The task is to pick out, from 10 crystals of two elements, a crystal whose volume per atom is 18.2 Å³ within 1.0 Å³. Candidates are run one after another with MACE-MPA-0 in MACE. Known mean atomic mass for all candidates:

| candidate | structure | mean atomic mass (u) |
|---|---|---|
| Fe7Co | P2/m | 56.23 |
| ScGa3 | Cu3Au type | 63.53 |
| NbSi2 | P6_422 | 49.69 |
| Sn3Bi2 | Pn-3m | 154.82 |
| AlW | Cmm2 | 105.41 |
| TiB2 | P6/mmm | 23.16 |
| Al4C3 | R-3m | 20.57 |
| CdTe | wurtzite | 120.00 |
| Al4Cu | Ccce | 34.29 |
| Al9Ni | P-6m2 | 30.15 |

Guide for the search: among crystals of two elements, the mean atomic mass and the volume per atom have mostly risen together in earlier results, a higher mean atomic mass going with a larger volume per atom.

1. The first crystal calculated is Fe7Co, giving 11.8 Å³.
2. Since the last result is too low, tried ScGa3 (a higher mean atomic mass, 63.53 u) and got 17.6 Å³.

Match found: this is the crystal that was looked for. Search closed.